Which of 15 crystals that contain indium has a minimum direct gap of 3.61 eV, to within 0.10 eV? The minimum direct gap is calculated for one candidate after another with HSE06 in VASP 6.6.1. Relaxation of the structures had been done with r2SCAN before this step.

Each candidate comes with a known mean atomic mass, listed here.

| candidate | mean atomic mass (u) |
|---|---|
| AlIn5N6 (R3) | 57 |
| GaIn5As3P3 (Cm) | 80 |
| AlGaIn2O6 (P-6m2) | 42 |
| GaInSbAs (Pmm2) | 95 |
| YSc2InN4 (P4/mmm) | 44 |
| ScIn2BN4 (P3m1) | 43 |
| GaInS3 (C2/m) | 56 |
| Ga3In2Sb5 (Imm2) | 105 |
| Sc2AlInN4 (Cm) | 36 |
| In6As5P (Cm) | 91 |
| In3AsP2 (I-4m2) | 80 |
| NbInPt (half-Heusler) | 134 |
| InBO3 (R-3c) | 35 |
| Al2In2SbAs3 (Amm2) | 79 |
| Al2InAsP2 (Cm) | 51 |

For crystals that contain indium, earlier results indicate that minimum direct gap mostly falls where mean atomic mass is higher. The search uses this to pick candidates.

The first candidate is AlGaIn2O6, with a minimum direct gap of 3.89 eV.

Since the result is above the target, YSc2InN4 is chosen next for its higher mean atomic mass of 44 u. Its result is 1.42 eV.

The value lies below the target. A candidate with a lower mean atomic mass is needed. ScIn2BN4, at 43 u, gives 1.66 eV.

After three runs, the search has not found the wanted crystal. The results so far, together with the rule that guided the search, place its mean atomic mass between 42 u and 43 u, yet none of the untried candidates falls in that range. The closest result came from AlGaIn2O6, with 3.89 eV.